Search over biaxial strain in the (0001) plane for HfSeS (P3m1): the volume per atom should come to 23.32 Å³ within 0.03 Å³. Calculations: rev-vdW-DF2, CP2K 2026.2. Runs are limited to -0.5, 0, +0.5 and +1 %.

Initial setting 0 % gives 23.15 Å³.

The value so far is too low. Since stretching a crystal usually gives it more volume, the next setting is +0.5 %, which gives 23.33 Å³.

This is within the tolerance, so the search ends.

By interpolation, 23.32 Å³ exactly would fall at about +0.472 %.